### Selecting a crystal by mean nearest-neighbour distance among crystals of space group I4/mmm

We seek, among 14 crystals of space group I4/mmm, one whose mean nearest-neighbour distance is 2.89 Å within 0.03 Å, calculating the mean nearest-neighbour distance of one candidate at a time with PET-OMat-S in UPET 0.3.1.

Already available for all candidates is the mean atomic mass:

```
candidate       mean atomic mass (u)
Al2Ni5Cu                          51
V2In                              72
Mn2FeCoNi10Pd2                    64
Ti2Nb3N5                          44
VBe12                             12
Ti2Nb2C3N                         41
BaMnBiSb                         131
YBiSbBrO4                         70
Ge2SnTe3                         108
In4Cu3                            93
Hf4Co4Ge7                         97
BaCu2Se2                          84
In5Cu2                           100
Ga                                70
```

In earlier results for crystals of space group I4/mmm, the mean nearest-neighbour distance is mostly larger where the mean atomic mass is higher. This is used to select among the candidates.

For Mn2FeCoNi10Pd2, the first candidate, the mean nearest-neighbour distance is 2.49 Å. Too low. Next candidate, higher in mean atomic mass: Hf4Co4Ge7 (97 u), with 2.53 Å. The result falls short of the target. Next: BaMnBiSb, whose mean atomic mass is higher (131 u). Result: 3.09 Å. The last two results, joined by a straight line, place the target near a mean atomic mass of 119 u. Ge2SnTe3, with 108 u, comes nearest and gives 2.98 Å. Since the last result is too high, the next candidate has a lower mean atomic mass: In5Cu2, at 100 u, giving 2.94 Å. No crystal found. The mean atomic mass sought lies between 97 u and 100 u, as follows from the results so far and the rule guiding the search. None of the remaining untried candidates has a mean atomic mass there. Closest value: 2.94 Å, for In5Cu2.